Our search covers 10 crystals that contain tantalum. The target is a density of 15.167 g/cm³ with a tolerance of 0.400 g/cm³. Each step is one calculation with RPBE in VASP 6.6.1. We start from what is known. The following table lists the mean atomic mass of each candidate.

| candidate | structure | mean atomic mass (u) |
|---|---|---|
| TaN | I4_1md | 97 |
| Ti2TaAl5 | P4/mmm | 51 |
| LuTaO4 | P-4m2 | 70 |
| TaGe2Sb | R3m | 112 |
| Cs2TaVS6 | Fm-3m | 69 |
| TaAl2 | P6_222 | 78 |
| TaMoN2 | P-6m2 | 76 |
| Ta3WC2 | P3m1 | 125 |
| TaAs2 | P6_222 | 110 |
| TaSi | rock salt | 105 |

In earlier results for crystals that contain tantalum, crystals with a higher mean atomic mass mostly show a higher density. The choice of candidate follows this trend.

We begin with TaGe2Sb. Its density comes out as 8.534 g/cm³. The result falls short of the target. So we look for a higher mean atomic mass and take Ta3WC2, with 125 u. Its result is 15.058 g/cm³. We are now within the tolerance, so this is the crystal the search was meant to find.